Search over pressure for a target longitudinal speed of sound of LuVO4 (I4_1/amd)

Which pressure gives LuVO4 (I4_1/amd) a longitudinal speed of sound of 6.315 km/s, within 0.020 km/s? Runs with PBEsol in VASP 6.6.1 settle it. The available settings are 0, 3, 6 and 9 GPa, and no others.

The first run, at 0 GPa, gives 5.904 km/s. An extreme setting was tried first. Its result falls short of the target, which leaves settings on one side only. Next: 3 GPa, with 6.079 km/s. A straight line through the last two results points to roughly 7.0 GPa. We take 6 GPa, the nearest setting available, and get 6.207 km/s. The linear estimate from the last two runs is about 8.5 GPa, so the next run is at 9 GPa, the closest available setting: 6.323 km/s. The result is close enough to 6.315 km/s, and the search ends here.